## The density of WMoTe3Se (P3m1) as a function of biaxial strain in the (0001) plane

The aim here is to find the biaxial strain in the (0001) plane that gives WMoTe3Se (P3m1) a density of 8.92 g/cm³, within 0.02 g/cm³. I ran the calculations with rev-vdW-DF2 in VASP. Runs can be done at -3, -2, -1 and 0 % and at no other setting.

I began with a run at 0 % and got 8.52 g/cm³. At this point the result was too low. It is known that stretching a crystal usually lowers its density, and that told me which side to search on. The next setting was -2 %, with a result of 8.78 g/cm³. A linear estimate from the last two runs points to about -3.1 %. I used -3 %, the closest available setting, and it gave 8.91 g/cm³. Since this lies within the tolerance, no further runs were needed. The search took three runs in total.